## Finding a crystal with a given longitudinal speed of sound among crystals that contain scandium

Here we search for a longitudinal speed of sound of 5.1 km/s, within 0.1 km/s, among 13 crystals that contain scandium. Candidates are calculated one at a time with MACE-MPA-0+D3(BJ) in MACE. We start from the volume per atom of each candidate, which earlier calculations provide. The values are collected below.

| candidate | structure | volume per atom (Å³) |
|---|---|---|
| YScO3 | R32 | 13.177 |
| K2LaScTe4 | C2/m | 34.433 |
| MgScGaO4 | R3m | 11.371 |
| LaYScAlO6 | R3 | 11.762 |
| RbScHf2O6 | Amm2 | 13.981 |
| ScAl2Ga2In3O12 | R3 | 10.655 |
| ScInO3 | R-3c | 12.470 |
| Sc8Al2GaInN12 | P-1 | 10.688 |
| Y5Sc3In4N12 | I-4m2 | 13.143 |
| Sc4ZrHfO10 | Amm2 | 13.630 |
| Sc4Al2GaInO12 | R3 | 10.696 |
| ScAlGa2O6 | R3 | 9.896 |
| Sc3In2N5 | R-3m | 11.732 |

Earlier results tell us something useful here: among crystals that contain scandium, the longitudinal speed of sound is mostly lower when the volume per atom is larger. The choice of candidates follows this trend.

Our first run is for Sc8Al2GaInN12, which gives 9.0 km/s.

Too high. Next is RbScHf2O6, whose volume per atom is larger, at 13.981 Å³. Its result is 5.8 km/s.

The result is above the target. We therefore pick a crystal with a larger volume per atom, K2LaScTe4 (34.433 Å³), and get 3.3 km/s.

This is where the search stops without a match. Going by the results so far and the rule we used to pick candidates, the crystal we want should have a volume per atom between 13.981 Å³ and 34.433 Å³. None of the untried candidates falls in that window. The closest we got was RbScHf2O6, with 5.8 km/s.